**A target minimum direct gap among crystals of space group I-42d**

Which of 11 crystals of space group I-42d has a minimum direct gap of 0.5 eV, within 0.1 eV? The minimum direct gap is calculated for one candidate at a time with r2SCAN in VASP. Before these calculations, the structures had been relaxed with PBEsol, which is a different method. The following table shows each candidate with its known mean atomic mass.

```json
[
  {"candidate": "SnSe2", "mean atomic mass (u)": 92.22},
  {"candidate": "SnO2", "mean atomic mass (u)": 50.24},
  {"candidate": "GaCuSe2", "mean atomic mass (u)": 72.80},
  {"candidate": "ZnSnSb2", "mean atomic mass (u)": 106.90},
  {"candidate": "CdSnP2", "mean atomic mass (u)": 73.27},
  {"candidate": "CdCN2", "mean atomic mass (u)": 38.11},
  {"candidate": "InAlN2", "mean atomic mass (u)": 42.45},
  {"candidate": "MgGeAs2", "mean atomic mass (u)": 61.69},
  {"candidate": "SnTe2", "mean atomic mass (u)": 124.64},
  {"candidate": "SnS2", "mean atomic mass (u)": 60.94},
  {"candidate": "TiS2", "mean atomic mass (u)": 37.33}
]
```

Earlier results for crystals of space group I-42d show that those with a higher mean atomic mass mostly have a smaller minimum direct gap. This rule guides the choice of the next candidate.

The first candidate is CdSnP2. Its minimum direct gap comes out as 0.8 eV.

To lower the result, we choose a higher mean atomic mass. The candidate SnSe2 (92.22 u) gives 1.4 eV.

SnSe2 gives a result further from the target, although the rule of thumb suggested otherwise. Other factors besides the mean atomic mass play a role. The search continues. To lower the result, we choose a higher mean atomic mass. The candidate SnTe2 (124.64 u) gives 0.6 eV.

This result is within the tolerance, so this is the crystal being sought.